This section searches for the share of Zr replaced by Ti at which ZrTe (WC type) has a lattice parameter a of 3.790 Å, within 0.001 Å. The runs use PBE in Quantum ESPRESSO. The data set covers 0, 5.56, 12.5 and 25 % and no intermediate settings.

The first run, at 25 %, gives 3.777 Å. With the first run at an extreme setting and a result below the target, there is no room to go further out. The search continues with 12.5 % and obtains 3.790 Å. That result is close enough to 3.790 Å, and the search stops after two runs.